Search over strain along [0001] under uniaxial stress for a target band gap in ZnSe (wurtzite)

The aim is to determine the strain along [0001] under uniaxial stress for which ZnSe (wurtzite) attains a band gap of 1.47 eV, within a tolerance of 0.01 eV. The calculations are carried out in GPAW with PBE+D3. The crystal structures had been relaxed with PBEsol before these calculations were performed. Calculations are available only at the following settings: -0.5, 0, +0.5 and +1 %.

A first calculation at 0 % returns 1.44 eV. As the result falls short of the target and the direction of change is not yet known, a further run follows at +1 %, giving 1.38 eV. Linear estimation from the two latest results suggests a setting of about -0.50 %. The nearest one available, -0.5 %, returns 1.47 eV. This lies within the tolerance around the target of 1.47 eV, and the search ends after three runs.